Search among crystals that contain indium for a target band gap

Among 14 crystals that contain indium, one with a band gap of 4.292 eV ± 0.100 eV is to be found. HSE06 calculations in the unnamed plane-wave code are made for one candidate at a time. All structures had been relaxed beforehand, with r2SCAN. For each candidate, the mean atomic mass is known beforehand. These values are listed here.

```
candidate    structure  mean atomic mass (u)
In2SiGeO7           Cm                    40
In3SbAsP          Imm2                    95
La2GaIn         P4/mmm                   116
YIn3O6              R3                    53
InCuSe2            R3m                    84
In2Ni3Sb        P6/mmm                    88
LuAl2InO6       P4/mmm                    44
SrMg2InGe         I4mm                    65
In2AgAsSe2       I-4m2                    95
In2Cu3Ag          P3m1                    88
In2S3            P-3m1                    65
In3Ru         P4_2/mnm                   111
AlIn5Sb4As2         Pm                   103
AlIn4P5            R3m                    64
```

Previous calculations on crystals that contain indium mostly show a smaller band gap for those with a higher mean atomic mass. The search was guided accordingly.

In3Ru is calculated first, and its band gap comes out as 0.576 eV.

With the result below the target, In2SiGeO7 is calculated next, as its mean atomic mass of 40 u is lower. This yields 4.270 eV.

The target of 4.292 eV is met within the tolerance, so this crystal is the one that was looked for.